## Screening crystals that contain sulfur for a target effective electron mass

Of 16 crystals that contain sulfur, the aim was to identify one with an effective electron mass of 0.46 mₑ, to within 0.04 mₑ. The effective electron mass was obtained with r2SCAN+rVV10 in VASP, candidate by candidate. Before these calculations, the structures had been relaxed using PBEsol. Values of the minimum direct gap for all candidates came from earlier calculations and are shown below.

```json
[
  {"candidate": "In2S3", "structure": "Cc", "minimum direct gap (eV)": 2.056},
  {"candidate": "Hf2SN2", "structure": "P6_3/mmc", "minimum direct gap (eV)": 2.313},
  {"candidate": "ScInS3", "structure": "P6_3/mmc", "minimum direct gap (eV)": 1.543},
  {"candidate": "Cd4TeSeS2", "structure": "P3m1", "minimum direct gap (eV)": 0.321},
  {"candidate": "Pb2SeSO6", "structure": "Pm", "minimum direct gap (eV)": 3.443},
  {"candidate": "K2BaS2", "structure": "P-3m1", "minimum direct gap (eV)": 3.274},
  {"candidate": "Zr3HfS8", "structure": "P-43m", "minimum direct gap (eV)": 1.257},
  {"candidate": "ZrSO", "structure": "P2_13", "minimum direct gap (eV)": 3.500},
  {"candidate": "LaLuMgS4", "structure": "I4mm", "minimum direct gap (eV)": 2.470},
  {"candidate": "Ag2GeS3", "structure": "Cc", "minimum direct gap (eV)": 0.672},
  {"candidate": "Li2GeS3", "structure": "Cc", "minimum direct gap (eV)": 3.010},
  {"candidate": "Cd5Se2S3", "structure": "R3m", "minimum direct gap (eV)": 1.067},
  {"candidate": "SnSO", "structure": "P2_13", "minimum direct gap (eV)": 0.681},
  {"candidate": "Ge3TeSeS", "structure": "Cm", "minimum direct gap (eV)": 0.412},
  {"candidate": "HfSO", "structure": "P2_13", "minimum direct gap (eV)": 3.982},
  {"candidate": "Cu2GeS3", "structure": "Cc", "minimum direct gap (eV)": 0.406}
]
```

Previous results for crystals that contain sulfur indicated that the minimum direct gap and the effective electron mass mostly rose together, with a larger minimum direct gap usually meaning a larger effective electron mass. This informed the selection. First, Cu2GeS3 was calculated, with a result of 0.12 mₑ. The value fell short of the target, and ScInS3, whose minimum direct gap of 1.543 eV was larger, was calculated next. It gave 1.03 mₑ. The last two results, joined by a straight line, pointed to a minimum direct gap of about 0.831 eV. The nearest remaining candidate, SnSO with 0.681 eV, gave 0.09 mₑ. A straight line through the last two results placed the target at a minimum direct gap of about 1.020 eV. Of the remaining candidates, Cd5Se2S3 came nearest, with 1.067 eV, and gave 0.12 mₑ. As the result lay below the target, Zr3HfS8 was taken next for its larger minimum direct gap of 1.257 eV, and it gave 0.45 mₑ. This crystal met the target within the tolerance, which concluded the search after five runs.